Which of 11 films that contain caesium has an ionisation energy of 3.18 eV, within 0.10 eV? We calculate the ionisation energy for one candidate at a time, using PBEsol in GPAW.

Below is the band gap of each candidate. These numbers are from earlier calculations.

```
candidate        crystal structure    film  band gap (eV)
CsI(110)                 CsCl type  15.9 Å           3.47
CsRbTiF6(11-20)               P3m1  12.1 Å           4.55
CsBr(001)                rock salt   7.2 Å           4.35
Cs2HfS3(010)                P2_1/m   3.9 Å           2.43
CsCSN(100)                    Pnma   7.9 Å           4.16
CsNiCl3(11-20)            P6_3/mmc   7.1 Å           1.01
Cs2BrCl(11-20)                R-3m   7.5 Å           3.77
CsF(110)                 rock salt   8.5 Å           4.43
CsCuO(100)                    Cmcm  11.8 Å           0.85
Cs2Te(010)                    Pnma   8.6 Å           1.45
Cs2CuAuO2(010)                C2/m  11.6 Å           0.92
```

The choice was guided by earlier results for films that contain caesium. In that group, those with a larger band gap mostly have a higher ionisation energy.

Our first candidate is Cs2BrCl(11-20), with a calculated ionisation energy of 5.24 eV. The value is too high, so the next crystal needs a smaller band gap. We try Cs2Te(010) (1.45 eV) and get 3.15 eV. That matches the target of 3.18 eV within the tolerance. The search ends with this crystal.